The question is at which strain along [0001] under uniaxial stress the minimum direct gap of In2AsP (P3m1) reaches 1.049 eV, within 0.005 eV. We answer it with mBJ calculations in VASP. We took the structures as relaxed with PBEsol and then ran the calculations on them. We can only run the calculation at a fixed set of settings, namely -1.5, -1, -0.5 and 0 %.

We start at -1 % and get 1.122 eV. That's too high, but one run doesn't tell us which way to go, so we try -0.5 % next. It gives 1.087 eV. A linear estimate from the last two points puts the target near +0.04 %. So we go to 0 %, the closest available setting, and get 1.049 eV. This result is within the tolerance, which ends the search.